This search looks for the pressure that gives SiS2 (CdI2 type) a band gap of 0.80 eV. The tolerance is 0.03 eV. Each run uses rev-vdW-DF2 in VASP. The search is limited to 0, 2, 4 and 8 GPa. Runs cannot be made at any other setting.

The first run is at 0 GPa. It gives 1.32 eV. The first run used the setting at one end of the range. Its value was too high. Only settings on one side remain. The next run uses 2 GPa. It gives 1.19 eV. The last two runs define a straight line. It meets the target near 8.0 GPa. The run is made at 8 GPa, the nearest setting, and gives 0.79 eV. That is close enough to 0.80 eV. No further runs are needed.